# Tuning the density of NbN (I4_1md) by biaxial strain in the (001) plane

The question is at which biaxial strain in the (001) plane the density of NbN (I4_1md) reaches 8.025 g/cm³, within 0.030 g/cm³. Calculations with PBEsol in Quantum ESPRESSO answer it. Runs are available only at -2.4, -1.2, 0, +1.2 and +2.4 %.

Run one is at -2.4 % and gives 8.643 g/cm³. The last result was too high. The next setting was chosen on the side indicated by a known effect. That effect is that stretching a crystal usually lowers its density. With 0 %, the value is 8.332 g/cm³. From a straight line through the last two runs, the target lies at about +2.4 %. At +2.4 %, the nearest setting, the result is 8.034 g/cm³. The search finished after three runs. The last result is within the tolerance.